The question was at which share of Sc replaced by Y the lattice parameter c of CuScO2 (R-3m) reaches 6.023 Å, within 0.002 Å. We answered it with r2SCAN calculations in the unnamed code. Runs were only possible at 0, 33.3, 66.7 and 100 %.

We started at 0 %, which gave 5.973 Å. After the first run at the end of the range gave too low a value, the only settings left were on one side of it. We ran 66.7 % next. The result was 6.005 Å. The change was in the right direction and not large enough, so the next run went further, to 100 %, giving 6.023 Å. That result met the target of 6.023 Å, and no further runs were made.